Target lattice parameter c of YNi5 (P6/mmm): scan over share of Ni replaced by Pt

Calculations with PET-OMat-S in UPET were run for YNi5 (P6/mmm) to find the share of Ni replaced by Pt giving a lattice parameter c of 4.298 Å, within 0.030 Å. Only the settings 0, 60, 80 and 100 % were accessible to the calculations.

The first run, at 80 %, gave 4.384 Å. The value was above the target. Since a single run gave no direction, we tried 0 % next, which gave 3.941 Å. A linear estimate from the last two runs put the target at about 64 %, so we ran at 60 %, the closest setting available. It gave 4.295 Å. This was within the tolerance, and the search ended there.